Using PBEsol in GPAW, we vary the biaxial strain in the (001) plane for ZrAl6W (C2/m) until its density of states near the Fermi level comes to 0.375 states/eV per atom, within 0.007 states/eV per atom. We can run the calculations at -1, 0, +1 and +2 %, and at no other settings.

The search begins with a run at 0 %, which gives 0.286 states/eV per atom. Too low so far, and with one point the direction is unknown. The run at +2 % gives 0.380 states/eV per atom. That is within the tolerance, which ends the search after two runs. Interpolation between the runs gives about +1.89 % for exactly 0.375 states/eV per atom.